### Matching a wanted maximum zone-centre phonon frequency without LO shift among crystals of three elements

Our task is to find, among 13 crystals of three elements, a crystal whose maximum zone-centre phonon frequency without LO shift is 628.4 cm⁻¹, within 20.0 cm⁻¹. Each candidate is calculated in turn with PBEsol, using Quantum ESPRESSO 7.5. Below is the bulk modulus of each candidate, taken from earlier calculations.

| candidate | bulk modulus (GPa) |
|---|---|
| Mg3ZnO4 (C2/m) | 164.22 |
| Ca2SbI (R-3m) | 27.94 |
| ScGaN2 (R3m) | 159.36 |
| CsLiSe (P4/nmm) | 20.52 |
| In2BP3 (I-4m2) | 85.89 |
| MgZnO2 (P-6m2) | 143.86 |
| YInS2 (R3m) | 45.91 |
| Ga2InN3 (I-4m2) | 167.34 |
| NbWSi4 (P4/mmm) | 207.92 |
| MgZn5Te6 (P3m1) | 48.14 |
| LiTaSe3 (R3c) | 52.20 |
| LiGa2Pt (Heusler) | 119.68 |
| B2PN (Pmc2_1) | 235.31 |

We let earlier results for crystals of three elements guide the choice. In those, a higher bulk modulus mostly came with a higher maximum zone-centre phonon frequency without LO shift.

We begin with LiTaSe3, for which the calculation gives 313.9 cm⁻¹. Too low, then, and so the next candidate should have a higher bulk modulus. We take ScGaN2 (159.36 GPa) and find 639.8 cm⁻¹. This value is within the tolerance, so this crystal is the one we wanted.